**Which of the crystals of four elements comes closest to the target longitudinal speed of sound**

The question for this part of the work was which of 10 crystals of four elements reaches a longitudinal speed of sound of 5.49 km/s, within 0.07 km/s. We answered it with SevenNet-0+D3(BJ) calculations in SevenNet, one candidate after another.

As a starting point, the mean nearest-neighbour distance of each candidate, obtained in earlier calculations, is given in the table below.

```
candidate,structure,mean nearest-neighbour distance (Å)
TiSiN2O,Cc,1.7116
Li8SiGeO8,Amm2,1.8076
In2CuAgS4,Ama2,2.3475
AlInCdO4,R3m,2.0055
BaSrHf2O6,Cmmm,2.2187
LiTi2BiO6,P4/mmm,2.0762
GaInCu2O4,P-3m1,1.9129
Ba2Hf2S3O3,Fmmm,2.4188
MgCdSn2O6,R3,2.0791
Y2TaNbO8,P2,1.9867
```

The selection was guided by the trend seen earlier for crystals of four elements, in which a larger mean nearest-neighbour distance mostly comes with a lower longitudinal speed of sound.

The first candidate was TiSiN2O, whose longitudinal speed of sound came out as 7.00 km/s.

With the value above the target, we moved to LiTi2BiO6, whose mean nearest-neighbour distance of 2.0762 Å is larger, and found 6.89 km/s.

Since the value lay above the target, the next candidate was Ba2Hf2S3O3, which has a larger mean nearest-neighbour distance of 2.4188 Å, and its calculation returned 5.48 km/s.

This is the crystal that was sought, so the search ended here after three runs.